This experiment searches 9 crystals that contain gallium for a maximum zone-centre phonon frequency without LO shift of 331.29 cm⁻¹, allowing 3.00 cm⁻¹ either way. Each candidate is calculated separately with PBE+D3(BJ), using the unnamed code.

The following values of bulk modulus come from earlier calculations on the candidates.

```
candidate,structure,bulk modulus (GPa)
GaTlS2,P-6m2,30.14
GaS,P6_3/mmc,34.49
Ga2Tl2TeSe3,P3m1,28.56
Ga3InTeSe3,P3m1,28.34
GaInSeS,R3m,30.15
GaInSe3,R3m,35.85
Ga2In2TeSe3,P3m1,27.72
Ga3InSe4,P2_1/m,29.47
GaInSe2,P-3m1,28.26
```

The choice of candidates is guided by a trend seen in earlier results for crystals that contain gallium: where the bulk modulus is higher, the maximum zone-centre phonon frequency without LO shift is mostly higher as well. Starting with GaInSe2, the calculated maximum zone-centre phonon frequency without LO shift is 263.71 cm⁻¹. The value is too low, so the search turns to a higher bulk modulus: GaS, at 34.49 GPa, gives 357.75 cm⁻¹. Since the value is too high, the next crystal should have a lower bulk modulus. The choice is GaInSeS, at 30.15 GPa, and it yields 291.02 cm⁻¹. The search is concluded at this step. Given the rule that guided it and the values obtained, the bulk modulus sought lies between 30.15 GPa and 34.49 GPa. Among the candidates that have not been tried, there is none in this range. For comparison, the closest result was that of GaS, at 357.75 cm⁻¹, after three runs in total.